Matching a set density: survey of crystals that contain ruthenium

Which of 14 crystals that contain ruthenium has a density of 9.57 g/cm³, within 0.20 g/cm³? Candidates are calculated one by one, using SevenNet-l3i5 in SevenNet 0.13.0. The mean atomic mass of each candidate is already known and is listed below.

| candidate | structure | mean atomic mass (u) |
|---|---|---|
| RhRu5 | P-3m1 | 101.4 |
| NiRuGe2 | P2_1 | 76.3 |
| TiTaCo2Ru2 | Imm2 | 91.5 |
| YGaRu3Bi | P-6m2 | 111.8 |
| BaSrRu2O6 | Imm2 | 52.3 |
| ZrHfRu2O8 | C222 | 50.0 |
| Hf2NiRu | Heusler | 129.2 |
| Al3RhRu2 | P-3m1 | 64.3 |
| NiPtRu2 | C2/m | 114.0 |
| HfRu2MoO8 | P2/m | 50.4 |
| Al12Ni2Rh6Ir3Ru | Fmm2 | 72.3 |
| Ru2Si | Pnma | 76.7 |
| Al3CoRu2 | P-3m1 | 57.0 |
| CoNiPtRu3 | P4mm | 102.7 |

In crystals that contain ruthenium, earlier calculations show the density tending to be higher when the mean atomic mass is higher. Candidates are chosen with this in mind.

1. First candidate: Al3CoRu2, giving a density of 7.32 g/cm³.
2. This is below the target, so a crystal with a higher mean atomic mass was chosen next: Ru2Si, whose mean atomic mass is 76.7 u. It gives 9.57 g/cm³.

This is the crystal sought, and the search ends after two runs.